This part of the work searches over strain along [001] under uniaxial stress for Ge2BiSbS5 (Cm) until its volume per atom matches 24.72 Å³ to within 0.01 Å³, using r2SCAN calculations in VASP 6.6.1. We can carry out the calculations at -1.5, -1, -0.5 and 0 %, and at no other settings.

The first run, at 0 %, gives 24.91 Å³.

Our current value is too high, and stretching a crystal usually gives it more volume. That tells us which side to search, so the next setting was -1 %, giving 24.78 Å³.

Following a straight line through the last two runs, the target should be near -1.46 %. At -1.5 %, the nearest setting available, we get 24.72 Å³.

That result falls inside the tolerance, which completes the search.

Below is the complete list of runs, kept in the order they were made.

| strain (%) | volume per atom (Å³) |
|---|---|
| 0 | 24.91 |
| -1 | 24.78 |
| -1.5 | 24.72 |